Which of 10 crystals of space group P3m1 that contain sulfur has a band gap of 0.81 eV, within 0.07 eV? The band gap is calculated for one candidate at a time with LDA in GPAW 26.7.0. The crystal structures had been relaxed with PBEsol before these calculations. Each candidate's mean atomic mass is available beforehand and is shown below.

```
candidate   mean atomic mass (u)
MgCd5SeS5                   68.8
Zn3SeS2                     56.5
Hg4Se3S                    133.9
Cd4Se3S                     89.8
Mg3ZnSe2S2                  45.0
HgPbSeS                    129.7
MgZnS2                      38.5
Zn2Hg2SeS3                  88.4
MgZnHg2S4                   77.4
Zn4Se3S                     66.3
```

Earlier results for crystals of space group P3m1 that contain sulfur show a tendency for the band gap to be smaller when the mean atomic mass is higher. This is used to guide the selection.

The search begins with HgPbSeS. Its band gap is 0.44 eV. The result lies below the target. Moving to a lower mean atomic mass, we calculate Cd4Se3S (mean atomic mass 89.8 u) and find 0.41 eV. With Cd4Se3S, the value moves away from the target rather than toward it, showing that the mean atomic mass is not the only factor. The search goes on. Since the result is too low, the next candidate should have a lower mean atomic mass. We choose MgCd5SeS5, with 68.8 u, and obtain 0.79 eV. With this result, the crystal sought has been found, after three runs in total.